Control of the electron affinity of SnSb2Te4 (single layer) by the biaxial strain in its plane

Using PBEsol in VASP, we determine the biaxial strain in its plane at which SnSb2Te4 (single layer) attains an electron affinity of 4.03 eV, to within 0.03 eV. We compute this quantity only at -1.5, 0, +1.5 and +3 %.

A first calculation at 0 % gives 4.30 eV. This lies above the target, and one point cannot show how the value changes, so a second run follows at -1.5 %. It gives 4.05 eV. This run satisfies the tolerance and completes the search.